Which pressure gives Ni3Pd (Fm-3m) the wanted net spin moment per atom?

The question here is at which pressure the net spin moment per atom of Ni3Pd (Fm-3m) reaches 0.491 μB, within 0.004 μB. Calculations with PBEsol in ABINIT 10.8.3 answer it. Keep in mind that we can only run the calculations at 0, 3, 6 and 12 GPa, so the answer has to be one of those settings.

At 0 GPa, the starting point, the result is 0.507 μB.

Starting at an extreme setting has a useful consequence here: the value was too high, so every remaining candidate lies on the same side. The next run used 6 GPa and returned 0.473 μB.

A straight line through the last two runs reaches the target at about 2.8 GPa. The nearest setting available is 3 GPa, which gives 0.491 μB.

This is close enough to the target of 0.491 μB, and the search ends after three runs.